# Finding the pressure for a target band gap in GaB3N4 (Imm2)

We look for the pressure that brings the band gap of GaB3N4 (Imm2) to 1.18 eV (tolerance 0.04 eV), calculating with rev-vdW-DF2 in VASP. Only the settings 0, 2, 4, 6 and 8 GPa are available for runs.

A first run at 4 GPa yields 1.00 eV. This falls short of the target. A run at 6 GPa is needed to see which way to go, and it yields 0.84 eV. A straight line through the last two runs reaches the target at about 1.8 GPa. The nearest available setting is 2 GPa, which gives 1.20 eV. With this result inside the tolerance, the search is complete.